For CdTe (zinc blende), the aim is to find the thickness of a film with (110) faces at which the band gap comes to 1.37 eV within 0.04 eV. Calculations with RPBE+D3, carried out in GPAW 26.7.0, settle the matter. All structures had first been relaxed with PBE, and the present calculations were carried out on these relaxed structures. It should be kept in mind that the available settings are restricted to 4.7, 7, 9.4 and 11.7 Å, and no calculation can be performed between or beyond them.

At 9.4 Å, the starting point, the result is 1.55 eV. The value so far lies above the target, but one run alone does not reveal the direction in which to move, so a second is made at 11.7 Å, giving 1.40 eV. The value is within the tolerance, so the search stops at this point.